# Crystals of space group Pm-3m: locating a crystal with a chosen maximum zone-centre phonon frequency without LO shift

Target: a maximum zone-centre phonon frequency without LO shift of 407.42 cm⁻¹, within 10.00 cm⁻¹. Candidates: 13 crystals of space group Pm-3m. Method: PBEsol in the unnamed code, one candidate per run. The bulk modulus of the candidates, from earlier calculations, is listed below.

```json
[
  {"candidate": "Y3InO", "bulk modulus (GPa)": 89.8},
  {"candidate": "Y3ScO", "bulk modulus (GPa)": 72.0},
  {"candidate": "Y3GaO", "bulk modulus (GPa)": 93.0},
  {"candidate": "Ca3ZnO", "bulk modulus (GPa)": 51.1},
  {"candidate": "GaCu3N", "bulk modulus (GPa)": 142.1},
  {"candidate": "Ca3GaO", "bulk modulus (GPa)": 54.8},
  {"candidate": "Y3CuN", "bulk modulus (GPa)": 89.9},
  {"candidate": "Sr3ZnO", "bulk modulus (GPa)": 38.3},
  {"candidate": "Ti3CdC", "bulk modulus (GPa)": 158.5},
  {"candidate": "HfIn3N4", "bulk modulus (GPa)": 182.0},
  {"candidate": "Ba3ZnO", "bulk modulus (GPa)": 33.5},
  {"candidate": "Hf4O", "bulk modulus (GPa)": 149.6},
  {"candidate": "Ti3NbN4", "bulk modulus (GPa)": 310.1}
]
```

Earlier results for crystals of space group Pm-3m show that a higher bulk modulus mostly goes with a higher maximum zone-centre phonon frequency without LO shift. This guides the choice.

For Ti3NbN4, the first candidate, the maximum zone-centre phonon frequency without LO shift is 583.40 cm⁻¹. Since the value is too high, we try HfIn3N4. Its bulk modulus of 182.0 GPa is lower. The result is 464.48 cm⁻¹. A linear estimate from the last two results points to a bulk modulus near 120.5 GPa. The closest remaining candidate is GaCu3N (142.1 GPa). Its result is 519.75 cm⁻¹. The value for GaCu3N moved away from the target. Thus bulk modulus is not the only factor. We go on. Since the value is too high, we try Y3InO. Its bulk modulus of 89.8 GPa is lower. The result is 405.54 cm⁻¹. The tolerance is met. The search is complete after four runs.